We're looking through 12 crystals that contain indium for a formation energy of -0.928 eV/atom, with a tolerance of 0.080 eV/atom. The formation energy of each candidate is calculated with PW91 in SIESTA 5.4.2 as we go. So we start from what earlier calculations give for the mean nearest-neighbour distance of each candidate:

```
candidate	structure	mean nearest-neighbour distance (Å)
AlGaIn2N4	I-4	1.9964
ScInO3	R32	2.1218
ScInN2	P3m1	2.1324
V3InO6	R3	1.7780
Al3In2Sb4P	R3m	2.6530
ZnIn2Se4	Aem2	2.5624
YAl2InN4	Cmmm	2.2499
Sc9InSn2B3	P-3m1	2.5211
AlIn3BiAs3	Amm2	2.6695
InNi2	P6_3/mmc	2.5353
InBSbAs	P3m1	2.3224
In7As2P3N2	Imm2	2.4691
```

Because earlier results for crystals that contain indium show a larger mean nearest-neighbour distance mostly paired with a higher formation energy, the mean nearest-neighbour distance guides which candidate to try.

1. Starting with InNi2, we get a formation energy of 0.052 eV/atom.
2. The result exceeds the target, and the search turns to a smaller mean nearest-neighbour distance. The choice is ScInN2, at 2.1324 Å, which yields -1.004 eV/atom.

So the search is over, since this crystal is the one being looked for.